Let's find which biaxial strain in its plane brings the electron affinity of GaCuBr4 (single layer) to 5.194 eV, within 0.009 eV. The calculations use optB88-vdW in CP2K 2026.2. The set of possible runs is limited to 0, +1, +2 and +4 %.

Starting at +2 %, the result is 5.214 eV. The result is too high. To find out which direction helps, we make a second run at +4 %, which comes out at 5.337 eV. That step went the wrong way, so we go to the other side, to 0 %. It gives 5.165 eV. If we draw a straight line through the last two runs, it reaches the target at about +0.7 %. The nearest setting we can use is +1 %, and that gives 5.190 eV. That is within the tolerance, so the search ends here, after four runs.